### Finding a crystal with a given volume per atom among crystals that contain cobalt

Here is our question. Which of 10 crystals that contain cobalt has a volume per atom of 18.48 Å³, within 0.20 Å³? We calculate the volume per atom for one candidate at a time, using SevenNet-l3i5 in SevenNet 0.13.0.

We already know the mean atomic mass of each candidate. They are shown in the table below.

| candidate | mean atomic mass (u) |
|---|---|
| CoPdGe2 (P2_1) | 78 |
| CoPdBiAs (Pmm2) | 112 |
| FeCoAuPd (Pmmm) | 105 |
| AlCoO3 (cubic perovskite) | 27 |
| VAlCo2 (Heusler) | 49 |
| CoRh (Fd-3m) | 81 |
| Co3Sn2S2 (R-3m) | 68 |
| Co3Ge2 (P-6m2) | 64 |
| FeCoNi (I4mm) | 58 |
| CrCo2Si (Heusler) | 49 |

The mean atomic mass is a good guide here. For crystals that contain cobalt, earlier results show that a higher mean atomic mass mostly means a larger volume per atom. We choose candidates with this in mind.

The first candidate is CrCo2Si. Its volume per atom comes out as 11.18 Å³. The result is below what we want. We turn to CoPdBiAs, which has a higher mean atomic mass of 112 u. Its calculation gives 18.41 Å³. This crystal is the one we wanted. The search ends after two runs.